**Finding the biaxial strain in the (110) plane that gives Li2FeNiO4 (I-4m2) a chosen maximum atomic spin moment**

What biaxial strain in the (110) plane gives Li2FeNiO4 (I-4m2) a maximum atomic spin moment of 2.826 μB, within 0.010 μB? vdW-DF-cx calculations in SIESTA provide the answer. The crystal structures come from an earlier relaxation with PBEsol. Calculations are available only at -1.6, -0.8, 0, +0.8 and +1.6 %.

Starting at 0 %, the value is 2.758 μB. A second run is needed to find the direction, as the value is too low. At -0.8 % it gives 2.705 μB. The last two runs, joined by a straight line, point to about +1.03 %. At +0.8 %, the nearest available setting, the value is 2.823 μB. This is within the tolerance, so the search ends after three runs.